**Selection of a crystal by Debye temperature from crystals of two elements**

We screen 9 crystals of two elements for a Debye temperature of 368 K, within 20 K, calculating one candidate after another with PBEsol in GPAW 26.7.0.

The mean nearest-neighbour distance of each candidate is known from earlier calculations:

```
candidate	structure	mean nearest-neighbour distance (Å)
HgSe	rock salt	2.84
SrS	rock salt	2.99
Al2Ru	antifluorite	2.52
Ge3N4	Fd-3m	1.93
NiGe	CsCl type	2.54
HgPt	P4/mmm	2.86
YZn	R-3m	2.99
SiC	zinc blende	1.89
SiSn	Imm2	2.54
```

For crystals of two elements, earlier results show that a larger mean nearest-neighbour distance mostly goes with a lower Debye temperature, and the choice of candidates follows this.

1. First, YZn is calculated: 246 K.
2. Too low, so we move to a smaller mean nearest-neighbour distance: HgSe, with 2.84 Å, gives 179 K.
3. Against the rule of thumb, HgSe moved the result away from the target. The mean nearest-neighbour distance is not all that counts, and the search goes on. Since the value falls short of the target, NiGe follows, with a smaller mean nearest-neighbour distance (2.54 Å) and a result of 203 K.
4. This is too low, so a crystal with a smaller mean nearest-neighbour distance is next: Al2Ru, at 2.52 Å. It gives 374 K.

This lies within tolerance, so this crystal is the one sought.